To find the biaxial strain in the (010) plane for which the strain normal to the plane of ZnCdSn4O10 (Amm2) equals 2.122 % within 0.200 %, we run a series of r2SCAN calculations in VASP 6.6.1. Runs are only possible at the following settings: -2, -1, +1 and +2 %.

The search begins at -1 %, with a result of 0.997 %. So far the value is too low. Since a crystal that is stretched in a plane usually gets thinner across it, the next run moves to the side that this points to, with -2 %, and gives 2.029 %. This is close enough to the target of 2.122 %, within the tolerance, and the search ends after two runs.